The question is which of 12 films with (110) faces has an ionisation energy of 4.22 eV, within 0.10 eV. I calculate the ionisation energy for one candidate at a time with LAK in VASP 6.6.1. For the structures, I used those obtained earlier by relaxation with r2SCAN. Known values of the band gap, from earlier calculations, for each candidate:

```
candidate     crystal structure    film  band gap (eV)
Ca2AuBi(110)            Heusler  10.6 Å          0.239
AlN(110)              rock salt  21.5 Å          1.754
BAs(110)            zinc blende  15.2 Å          0.729
NbN(110)                 I4_1md   5.1 Å          0.292
GaP(110)            zinc blende   7.7 Å          1.781
LiCl(110)             rock salt   8.9 Å          5.687
SnSeS(110)                 Imma  10.6 Å          1.046
AlPO4(110)               C222_1  10.2 Å          5.911
SnPbTe2(110)             P4/mmm  12.7 Å          0.735
TiCoBi(110)        half-Heusler  10.5 Å          0.384
SrCaTe2(110)             P4/mmm  16.2 Å          2.301
InSb(110)           zinc blende  13.8 Å          0.879
```

I guide the choice by a trend seen in earlier results for films with (110) faces: those with a larger band gap mostly have a higher ionisation energy.

My first calculation is for SnSeS(110). It gives 6.09 eV. With the result above the target, I go to a smaller band gap and calculate Ca2AuBi(110) (0.239 eV). It gives 3.38 eV. A straight line through the last two results puts the target at a band gap of about 0.489 eV. Among the remaining candidates, TiCoBi(110) comes nearest (0.384 eV). It gives 4.25 eV. This crystal is the one I was looking for, so the search ends here.